# Selecting a crystal with a set minimum direct gap from crystals of three elements

Goal: a minimum direct gap of 0.711 eV, within 0.090 eV, among 13 crystals of three elements. One candidate per run, calculated with rSCAN in GPAW. The structures were relaxed beforehand with r2SCAN+D3(BJ). The following table gives the mean atomic mass of every candidate, known in advance.

```
candidate  structure  mean atomic mass (u)
Al2TeSe        P-6m2                    65
Ga2SeS           R3m                    63
In2TeSe          R3m                   109
Ga2TeSe          R3m                    87
MoTeS            R3m                    85
Al2TeSe          R3m                    65
GaB5N6         P-62m                    17
ScB5N6         P-62m                    15
GaIn3S4           Cm                    68
Ga3In5Te8       P3m1                   113
ScAlSe3         P3m1                    62
Ga2TeSe       P6_3mc                    87
PtSeS           P3m1                   102
```

Earlier results for crystals of three elements indicate that those with a higher mean atomic mass mostly have a smaller minimum direct gap, and the search uses this.

1. First, Ga2SeS is calculated. Its minimum direct gap is 1.735 eV.
2. This is too high, so the next candidate has a higher mean atomic mass: Ga2TeSe (R3m), with 87 u. It gives 0.881 eV.
3. Too high. A candidate with a higher mean atomic mass is next, PtSeS (102 u), which gives 0.728 eV.

This crystal is the match, found after three runs.